We look for a crystal with a volume per atom of 37.46 Å³, allowing 0.60 Å³, among 8 crystals of space group Pm-3m. One candidate at a time is calculated with PBEsol+D3(BJ) in VASP.

For all candidates the mean atomic mass is known beforehand. The table below gives it.

\begin{tabular}{lr}
\hline
candidate & mean atomic mass (u) \\
\hline
As & 75 \\
Ca3SeC & 42 \\
Ca3CS & 33 \\
Ca3TeC & 52 \\
Sr3BiP & 101 \\
Sr3BiN & 97 \\
Sr3SbAs & 92 \\
Sr3BiAs & 109 \\
\hline
\end{tabular}

Earlier data on crystals of space group Pm-3m show a tendency that helps here. Those with a higher mean atomic mass mostly also have a larger volume per atom, and the next candidate is chosen accordingly.

First calculated is Sr3BiP, and the result is 35.46 Å³. Because this is too low, we try Sr3BiAs, which has a higher mean atomic mass (109 u), and obtain 37.32 Å³. This is close enough to 37.46 Å³, so this crystal is the answer to the search.